At which pressure does the lattice parameter c of BiSbTe2O2 (Cmmm) reach 3.288 Å, within 0.004 Å? Calculations with PBE in the unnamed code answer this. Runs are possible only at 0, 1.5, 3, 4.5 and 6 GPa.

We start at 0 GPa. The result is 3.327 Å.

The value so far is too high. We know that pressure usually shortens the lattice parameters. This points to 3 GPa as the next setting. It gives 3.287 Å.

This falls within the tolerance of the target value, 3.288 Å. The search ends after two runs.